# Finding the biaxial strain in the (001) plane that gives Fe3Ni (C2/m) the wanted density of states near the Fermi level

The question here is what biaxial strain in the (001) plane brings the density of states near the Fermi level of Fe3Ni (C2/m) to 0.999 states/eV per atom, to within 0.020 states/eV per atom. Calculations with PBEsol in SIESTA answer it. The runs are limited to the following settings: -1.6, -0.8, 0, +0.8 and +1.6 %.

First run at +1.6 %: 0.952 states/eV per atom.

First run: an extreme setting, and the value is too low. There is nothing further out in that direction, so the search moves the other way. +0.8 % gives 1.030 states/eV per atom.

Neither +0.8 % nor +1.6 % gets within the tolerance, although the target of 0.999 states/eV per atom lies between their results and the two settings are neighbours. Closest result: 1.030 states/eV per atom, from +0.8 %. By linear interpolation the target corresponds to about +1.12 %.